Target: a mean nearest-neighbour distance of 2.6059 Å, within 0.0300 Å, among 13 crystals of three elements. Each candidate is calculated separately with PET-OMat-S in UPET.

For all candidates the mean atomic mass is available in advance, as listed below.

| candidate | mean atomic mass (u) |
|---|---|
| LiFeS2 (P-3m1) | 31.73 |
| YAlN2 (R3m) | 35.98 |
| Co2Ni5Pt (P4/mmm) | 75.80 |
| LuCd2Pt (P4/mmm) | 148.72 |
| MnCoRu2 (P3m1) | 79.00 |
| Li5AuCl6 (R3) | 37.03 |
| AlIn2As3 (P-3m1) | 80.23 |
| Ti3CrN4 (P-6m2) | 31.45 |
| Ta3Si4Ge2 (C222) | 88.94 |
| Zr2W3N5 (I4/mmm) | 80.40 |
| ScAlSb2 (R3m) | 78.86 |
| Co3Pt2Si10 (I4/mmm) | 56.52 |
| La2CuPd (P4/mmm) | 111.95 |

Among crystals of three elements, a higher mean atomic mass mostly goes with a larger mean nearest-neighbour distance, according to earlier results. The choice of the next candidate follows this trend. First, LiFeS2 is calculated, giving 2.3585 Å. Too low. Moving to a higher mean atomic mass, Co3Pt2Si10 (56.52 u) is calculated next and gives 2.3456 Å. For Co3Pt2Si10 the value departs from the target despite its mean atomic mass. Factors other than mean atomic mass play a role, and the search goes on. Since the result falls short of the target, the search turns to Zr2W3N5, whose mean atomic mass is higher, at 80.40 u. Its result is 2.1887 Å. The rule fails for Zr2W3N5, whose result is further from the target. The mean atomic mass is not all that counts. Since the result falls short of the target, the search turns to La2CuPd, whose mean atomic mass is higher, at 111.95 u. Its result is 3.1741 Å. A straight line through the last two results puts the target at a mean atomic mass of about 93.76 u. Of the remaining candidates, Ta3Si4Ge2 comes nearest (88.94 u). It gives 2.5906 Å. This is within the tolerance of the target, so this crystal is the one sought.